Which of 13 crystals that contain antimony has a maximum zone-centre phonon frequency without LO shift of 207.69 cm⁻¹, within 30.00 cm⁻¹? We calculate the maximum zone-centre phonon frequency without LO shift candidate by candidate with CHGNet 0.3.0 in the chgnet package.

The table below lists the mean nearest-neighbour distance of each candidate from earlier calculations.

| candidate | structure | mean nearest-neighbour distance (Å) |
|---|---|---|
| Hg3WPb3Sb2O14 | P321 | 2.03 |
| AlIn3SbAs3 | P3m1 | 2.64 |
| Ni3Cu2SbO8 | R-3m | 1.97 |
| Na2Ni3SbO8 | R-3m | 2.02 |
| GaInSbAs | P3m1 | 2.60 |
| LuPtSb | half-Heusler | 2.83 |
| GaInSb2 | P-4m2 | 2.75 |
| TaSbO5 | I4mm | 1.92 |
| HfSb | CsCl type | 3.08 |
| LaRu2SbO6 | R32 | 2.10 |
| Ta3SbN4O4 | Cm | 1.95 |
| Fe3SbO7 | R3m | 1.91 |
| FeRuSb2O6 | R3 | 2.03 |

Among crystals that contain antimony, a larger mean nearest-neighbour distance has mostly gone together with a lower maximum zone-centre phonon frequency without LO shift in earlier results, and the search makes use of this.

1. Candidate one is HfSb, which yields 63.39 cm⁻¹.
2. To raise the result, we pick LuPtSb, whose mean nearest-neighbour distance is smaller at 2.83 Å. The calculation gives 109.64 cm⁻¹.
3. Too low. Next comes AlIn3SbAs3, with a smaller mean nearest-neighbour distance of 2.64 Å. We obtain 208.21 cm⁻¹.

The value meets the target of 207.69 cm⁻¹ within the tolerance, so this crystal is the one we want.